### Finding the biaxial strain in the (0001) plane that gives GeO2 (P3_121) its target strain normal to the plane

We want the biaxial strain in the (0001) plane at which the strain normal to the plane of GeO2 (P3_121) comes to -1.34 %, give or take 0.10 %. Calculations with PET-OMAD-S in UPET 0.3.1 should tell us. We can run the calculations at -3, -1.5, +1.5 and +3 % and at no other settings.

The first run, at -1.5 %, gives 0.64 %. So far the result is too high. We know that a crystal that is stretched in a plane usually gets thinner across it, so that points to +1.5 % as the next setting. It gives -0.67 %.

A linear estimate from the last two points puts the target near +3.0 %, so we run the closest setting, +3 %, and get -1.33 %. That result is within the tolerance, which wraps up the search after three runs.